Among 10 crystals that contain silicon, which one reaches a band gap of 1.077 eV within 0.100 eV? HSE06 calculations in PySCF test one candidate at a time. Structural relaxation preceded these calculations and used PBEsol.

For each candidate, the mean atomic mass is already available:

```
candidate              mean atomic mass (u)
SiC (P6_3mc)                           20.0
GeSiC2 (P3m1)                          31.2
SiGe6Sn (P3m1)                         72.8
ZnSiN2 (R3m)                           30.4
HfSiO4 (Cmmm)                          45.1
SiPbS4 (I-4)                           60.6
SiGe (P2_1/m)                          50.4
ScAuSi (half-Heusler)                  90.0
HfSiC2 (P3m1)                          57.6
Si3Ge5 (P-43m)                         55.9
```

Among crystals that contain silicon, a higher mean atomic mass has mostly gone with a smaller band gap in earlier results, and the search uses this as a guide.

The first candidate is SiGe6Sn, with a band gap of 0.000 eV. Since the value lies below the target, SiGe is chosen next for its lower mean atomic mass of 50.4 u. It yields 1.074 eV. This crystal meets the target of 1.077 eV within the tolerance and is the one that was looked for.